This search looks for the share of Os replaced by Ru that brings the mean nearest-neighbour distance of AlOs (CsCl type) to 2.578 Å, to within 0.001 Å, using PBEsol in VASP 6.6.1. Runs are available at 0, 25, 50, 75 and 100 % and at no other settings.

At 50 %, the opening run comes out at 2.586 Å. Since the value is too high and the direction is not yet known, a second run is made at 0 %. It yields 2.594 Å. Fitting a straight line to the last two points puts the target near 100 %. At 100 %, the nearest setting available, the result is 2.578 Å. With that, the target of 2.578 Å is met within the tolerance, and three runs turned out to be enough.